Calculations with HSE06 in VASP 6.6.1 were run one candidate at a time to find which of 11 single layers that contain sulfur had an electron affinity of 3.41 eV, within 0.05 eV. The crystal structures had been relaxed beforehand with PBEsol. Earlier calculations had given the band gap for every candidate. The values were as follows.

\begin{tabular}{lr}
\hline
candidate & band gap (eV) \\
\hline
Zr8Te3Se5S8 & 0.69 \\
ZrHf2PtS8 & 1.70 \\
ZrTiSn2S8 & 1.69 \\
MoS3 & 0.94 \\
Hf2SnS6 & 1.90 \\
ZrSnSe3S & 0.44 \\
Bi6Te6SeS2 & 1.51 \\
Bi6Te6Se2S & 1.46 \\
ZnGa2S4 & 2.41 \\
Zr2TiS6 & 1.38 \\
Zr2Ti2Se3S5 & 0.60 \\
\hline
\end{tabular}

For single layers that contain sulfur, earlier results had shown that the band gap and the electron affinity mostly moved in opposite directions, with a larger band gap giving a smaller electron affinity. We relied on this when choosing. First, Zr8Te3Se5S8 was calculated, giving an electron affinity of 4.83 eV. Since the value was too high, the next candidate had a larger band gap. This was Hf2SnS6, with a band gap of 1.90 eV, and it gave 5.23 eV. Hf2SnS6 did not follow the rule of thumb, and its result ended further from the target. The band gap therefore did not fully decide the outcome, and we carried on. Because the last result was too high, ZnGa2S4, with a larger band gap of 2.41 eV, was calculated next and gave 3.44 eV. With this result close enough to 3.41 eV, the search among the crystals was complete.